## Finding a crystal with a given density of states near the Fermi level among films with (100) faces

Calculations with r2SCAN+SOC (unnamed code) were run on one candidate after the other to find which of 13 films with (100) faces has a density of states near the Fermi level of 0.98 states/eV per atom, with a tolerance of 0.03 states/eV per atom.

From earlier calculations, the mean nearest-neighbour distance is already known for every candidate. These values are collected below.

\begin{tabular}{lrrr}
\hline
candidate & crystal structure & film & mean nearest-neighbour distance (Å) \\
\hline
Ir2SO3(100) & – & 9 Å, S at the surface & 1.9991 \\
BaAg2Ge2(100) & I4/mmm & 4.6 Å & 2.6947 \\
Ir2SeO3(100) & – & 9 Å, Se at the surface & 2.0170 \\
VRh8(100) & I4/mmm & 8.0 Å & 2.5707 \\
RuSn2(100) & I4/mcm & 15.9 Å & 2.7121 \\
Zr2TaGe2(100) & P4/mbm & 3.5 Å & 2.7484 \\
Ta8W(100) & I4/mmm & 19.6 Å & 2.7791 \\
IrO2(100) & – & 9 Å, O at the surface & 1.9494 \\
Zr2WSi2(100) & P4/mbm & 10.0 Å & 2.5776 \\
Ta4W(100) & I4/m & 10.9 Å & 2.7355 \\
YCu2Si2(100) & I4/mmm & 3.9 Å & 2.4510 \\
Cu2AgSn(100) & – & 7 Å, Cu at the surface & 2.6392 \\
LaMg2Zn2(100) & I4/mmm & 6.5 Å & 2.7407 \\
\hline
\end{tabular}

For films with (100) faces, earlier results indicate that the density of states near the Fermi level is mostly higher where the mean nearest-neighbour distance is larger. This relation was used to choose candidates.

For Cu2AgSn(100), the first candidate, the result is 0.41 states/eV per atom. Below target. Next is Ta8W(100), chosen for its larger mean nearest-neighbour distance (2.7791 Å), with the result 0.95 states/eV per atom. This crystal is therefore the one sought, and the search ends here.